The search covers 14 crystals that contain silicon. The target is a formation energy of -2.82 eV/atom with a tolerance of 0.10 eV/atom, and each candidate is calculated singly with r2SCAN in the unnamed plane-wave code.

For each candidate, earlier calculations provide the volume per atom. They are summarised below.

| candidate | structure | volume per atom (Å³) |
|---|---|---|
| MgSiN2 | R3m | 10.8 |
| LiCoIrSi | F-43m | 11.0 |
| Pt2SiGe | P4mm | 15.3 |
| SiSn | zinc blende | 27.2 |
| ZrTi2NbSi8 | Amm2 | 15.0 |
| HfSi2 | P6/mmm | 16.2 |
| HfSiO4 | P2_1 | 20.1 |
| HfSi2Ge3N8 | Pm | 12.4 |
| Mg3ZnSi2O8 | R-3m | 9.4 |
| W4Si3Ge5 | Imm2 | 14.4 |
| Si4Ge3Sn2Pb2C5 | Pm | 17.7 |
| Li2WSiO6 | P4/m | 9.4 |
| Nb3Co3Si2GeSn | Pm | 15.5 |
| NbWSi2Ge2 | Cmmm | 14.8 |

Earlier work on crystals that contain silicon links the volume per atom to the formation energy. Where the volume per atom is larger, the formation energy is mostly higher as well. This guides the selection. The calculation begins with Pt2SiGe and yields -0.47 eV/atom. Too high a value calls for a smaller volume per atom. The candidate Mg3ZnSi2O8, with 9.4 Å³, is calculated next and gives -2.81 eV/atom. This is the crystal that was looked for. No further candidate needs to be examined.